This brief looks among 11 crystals that contain oxygen for one with a band gap of 9.13 eV, with a tolerance of 0.20 eV. Runs use GLLB-SC in GPAW, one candidate at a time. The crystal structures were relaxed beforehand with r2SCAN.

For guidance, here is the mean atomic mass of each candidate, known beforehand.

| candidate | structure | mean atomic mass (u) |
|---|---|---|
| Ta3VO10 | Pm | 54 |
| GaPO4 | I-4 | 27 |
| KClO3 | Pnma | 25 |
| NaPO3 | R-3c | 20 |
| TaNO | P2_1/c | 70 |
| Ba2TiSnO6 | P4/mmm | 54 |
| Li2O | antifluorite | 10 |
| Ta2SbAsO8 | P1 | 57 |
| MgZn3Cd2O6 | Cm | 45 |
| Zr3HfO8 | P-4m2 | 48 |
| Ba3AsPO8 | R3m | 50 |

Within crystals that contain oxygen, earlier results link a higher mean atomic mass to a smaller band gap in most cases. I let this steer the search.

The search begins with TaNO, with a band gap of 3.57 eV.

The result is below the target. Next is GaPO4, whose mean atomic mass is lower at 27 u. It gives 8.51 eV.

A linear estimate places the target at about 22 u in mean atomic mass. Among the remaining crystals, NaPO3 (20 u) is nearest. Its result is 7.14 eV.

Contrary to the rule of thumb, the result for NaPO3 drifted away from the target. The mean atomic mass is not the only factor. Since the value falls short, I move to a lower mean atomic mass and choose Li2O (10 u). The result is 9.25 eV.

The result is close enough to 9.13 eV. I take this crystal as the answer.